We want to find the biaxial strain in the (001) plane at which ZnS (zinc blende) has a minimum optical phonon frequency of 255.03 cm⁻¹, give or take 1.00 cm⁻¹. To find it, we run PBE calculations in VASP 6.6.1. The available settings are limited to -2.4, -1.2, +1.2 and +2.4 %.

The first run, at -1.2 %, gives 265.64 cm⁻¹. Since the value is too high and one run shows no direction, we add a run at +2.4 %. It comes out at 248.48 cm⁻¹. The last two runs, joined by a straight line, put the target at roughly +1.0 %. At +1.2 %, the closest setting to that, the result is 255.11 cm⁻¹. The result falls within the tolerance, so the search is finished after three runs.